The search covers 15 films with (101) faces. The goal is a minimum direct gap of 1.37 eV, within 0.10 eV. Each candidate is calculated in turn with PBEsol in VASP 6.6.1. The candidates and their mean nearest-neighbour distances from earlier calculations are listed in the table.

| candidate | crystal structure | film | mean nearest-neighbour distance (Å) |
|---|---|---|---|
| Sc2BiSeBrO3(101) | – | 7 Å, Se at the surface | 2.13 |
| Sc2BiSBrO3(101) | – | 7 Å, S at the surface | 2.12 |
| KAlTe2(101) | I4/mcm | 5.3 Å | 2.87 |
| Sc2BiBrO4(101) | – | 7 Å, O at the surface | 2.09 |
| Bi2TeO2(101) | I4/mmm | 3.8 Å | 2.31 |
| Pt3SeS2(101) | – | 9 Å, Se at the surface | 2.28 |
| NaInTe2(101) | I4/mcm | 10.8 Å | 2.89 |
| TlS(101) | I4/mcm | 7.7 Å | 2.56 |
| ZrGeO4(101) | I4_1/a | 13.3 Å | 1.83 |
| ZnGa2S3O(101) | – | 9 Å, O at the surface | 2.05 |
| ZnIn2Se4(101) | I-42m | 5.1 Å | 2.52 |
| SrFe2As2(101) | I4/mmm | 3.7 Å | 2.44 |
| InTlSe2(101) | I4/mcm | 7.8 Å | 2.69 |
| Bi2SeO2(101) | I4/mmm | 3.7 Å | 2.28 |
| LiMgN(101) | P4_2/mmc | 11.5 Å | 2.09 |

Earlier results on films with (101) faces give a trend. Where the mean nearest-neighbour distance is larger, the minimum direct gap is mostly smaller. The choice of candidate follows it.

The search starts with ZnGa2S3O(101). The result is 2.30 eV. The value is too high. So the next pick is Bi2TeO2(101), whose mean nearest-neighbour distance is larger, at 2.31 Å. It gives 1.42 eV. This is the crystal sought. The search took two runs.